Which of 11 crystals of space group Imma has a formation energy of -2.1588 eV/atom, within 0.0800 eV/atom? The formation energy is calculated with PBEsol in SIESTA 5.4.2, one candidate at a time.

The table gives the known mean atomic mass for every candidate.

| candidate | mean atomic mass (u) |
|---|---|
| TiCrCuS4 | 42 |
| LiCo2O4 | 27 |
| LuAlO3 | 50 |
| VZnCrO4 | 33 |
| NbInTe4 | 120 |
| Li2CoNiO4 | 24 |
| LaIn2 | 123 |
| LaAu2 | 178 |
| LiCuPt | 89 |
| LiTaGaS4 | 55 |
| NbBiTe4 | 135 |

The choice is guided by earlier results for crystals of space group Imma: a higher mean atomic mass mostly means a higher formation energy.

First: LaIn2, giving -0.5457 eV/atom.

Too high. Next is VZnCrO4, whose mean atomic mass is lower (33 u). Result: -2.1176 eV/atom.

So this crystal is the one sought.